The question is simple: for which strain along [100] under uniaxial stress does the density of Ba2HfPbO6 (P4/mmm) come to 8.039 g/cm³, within a margin of 0.010 g/cm³? Calculations with SevenNet-l3i5 in SevenNet 0.13.0 supply the answer. Only certain settings are open to the calculations here, namely 0, +1.5, +3 and +4.5 %.

The opening run is made at +1.5 % and returns 7.970 g/cm³.

So far the value is too low. Since stretching a crystal usually lowers its density, the next setting to try is 0 %, which gives 8.037 g/cm³.

That is within the tolerance, so the search stops here.